Search for a target Debye temperature among crystals that contain antimony

Calculations with PBE in GPAW, made for one candidate at a time, are used to identify which of 12 crystals that contain antimony has a Debye temperature of 246 K, within 6 K.

Each candidate's volume per atom, from earlier calculations, appears in the table below.

| candidate | structure | volume per atom (Å³) |
|---|---|---|
| AlGaSbAs | P3m1 | 26.7 |
| GaSb | zinc blende | 29.9 |
| Na4VSbAs4 | I222 | 27.7 |
| K2Pb2SbP | P3m1 | 35.8 |
| ScPtSb | half-Heusler | 21.7 |
| In3SbAsP | Imm2 | 30.4 |
| Al2GaInSb4 | I-42m | 31.4 |
| TaFeSb | half-Heusler | 17.6 |
| ScSb | rock salt | 25.4 |
| Al3SbAs2 | P3m1 | 25.7 |
| GaAlSb2 | R3m | 30.0 |
| GaAlSb2 | P-4m2 | 30.0 |

Guided by earlier results for crystals that contain antimony, in which a larger volume per atom mostly came with a lower Debye temperature, the search picks its candidates accordingly. Calculation begins with GaAlSb2 (R3m), which gives 265 K. Because the last result is too high, Al2GaInSb4 is chosen next for its larger volume per atom, 31.4 Å³. It yields 247 K. Since its value falls within the tolerance, this crystal is the one sought.